One at a time, 15 crystals that contain aluminium are examined with LDA in SIESTA 5.4.2 to find a crystal whose effective electron mass comes to 0.12 mₑ, within 0.03 mₑ. Before these calculations, the structures were relaxed with a different method, PBE+D3(BJ). Each candidate's band gap is known from earlier work of this kind and is shown in the following table.

```
candidate    structure  band gap (eV)
ScAlB10N12        Imm2           2.86
LiAlI4          I4_1md           0.94
Al2SbPO8          P222           2.66
AlAuCl4           C2/m           1.53
AlAuSe2         Pmn2_1           0.32
AlGaIn2Se3S       P3m1           0.49
Al7GaTe4Se4        R3m           0.50
Al4TeSe2S         P3m1           0.53
Al4Se3S           P3m1           1.07
Al2InB3N6         Amm2           1.85
Al2BiPO8          P222           1.40
ZnAl2SiO6        P-3m1           0.61
Al2AsPO8          P222           3.28
AlGa3Te2Se2         Cm           0.39
AlB4N5            Fmm2           2.73
```

For crystals that contain aluminium, earlier work suggests a general tendency: where the band gap is larger, the effective electron mass is mostly larger as well. The search makes use of this.

Beginning with AlAuCl4, the effective electron mass is found to be 0.49 mₑ. The result exceeds the target, and the search turns to a smaller band gap. The choice is AlGa3Te2Se2, at 0.39 eV, which yields 0.11 mₑ. This is the crystal the search was meant to find, and it took two runs to reach it.